Which of the crystals that contain manganese has the wanted longitudinal speed of sound

The task is to find, among 9 crystals that contain manganese, a crystal with a longitudinal speed of sound of 5.769 km/s, within 0.100 km/s. We calculate the longitudinal speed of sound for one candidate after another, with PET-OMat-S in UPET. For reference, we list the mean nearest-neighbour distance of each candidate. These values come from earlier calculations.

| candidate | mean nearest-neighbour distance (Å) |
|---|---|
| Mn3ZnTe4 (P-43m) | 2.719 |
| ZrMnOsW (I-4m2) | 2.729 |
| MnFeNi5Pt (Pmm2) | 2.515 |
| ScMn2BiO6 (R3) | 2.044 |
| Mn3SO6 (R3) | 1.833 |
| Na2MgMn3O8 (R-3m) | 1.990 |
| Ta2MnFeO8 (Cm) | 1.914 |
| MnAuSi (half-Heusler) | 2.602 |
| MnGa2Cu (P4/mmm) | 2.633 |

The choice is guided by what earlier results show for crystals that contain manganese. Within this group, a larger mean nearest-neighbour distance mostly comes with a lower longitudinal speed of sound. The first candidate is Mn3SO6, and its longitudinal speed of sound comes out as 6.720 km/s. That lies above the target, so we look for a larger mean nearest-neighbour distance. The choice is ScMn2BiO6, whose mean nearest-neighbour distance is 2.044 Å, and the result is 5.701 km/s. Since this falls within the tolerance, this crystal is the answer, found after two runs.